This search targets a formation energy of -1.3601 eV/atom (within 0.0900 eV/atom) among 12 crystals that contain niobium. I calculate candidates one by one with SevenNet-0 in SevenNet.

Earlier calculations give the mean nearest-neighbour distance for each candidate, as summarised below.

```
candidate   structure  mean nearest-neighbour distance (Å)
TaNbAsP          Imm2                                 2.56
NbWSi4           Cmmm                                 2.66
Hf2TaNb2N5       Imm2                                 2.20
TaNb3O8          P2/m                                 2.01
NbWMo2        Heusler                                 2.78
Li2NbSbO6          R3                                 1.99
Nb3In           Pm-3n                                 2.75
Nb3Sb           Pm-3n                                 2.73
Li16Nb2N8O        R-3                                 2.02
Hf2Nb2C3       I4/mmm                                 2.24
TiNbO4           P2_1                                 1.96
NbW3           P4/mmm                                 2.78
```

For crystals that contain niobium, earlier results indicate that the formation energy is mostly higher where the mean nearest-neighbour distance is larger. This guides my choice.

1. I start with Nb3Sb, whose formation energy comes out as -0.2341 eV/atom.
2. Too high. A crystal with a smaller mean nearest-neighbour distance comes next, namely Hf2TaNb2N5 at 2.20 Å, which gives -1.2975 eV/atom.

This crystal matches the target of -1.3601 eV/atom within the tolerance, so it is the one I was looking for. The search took two runs.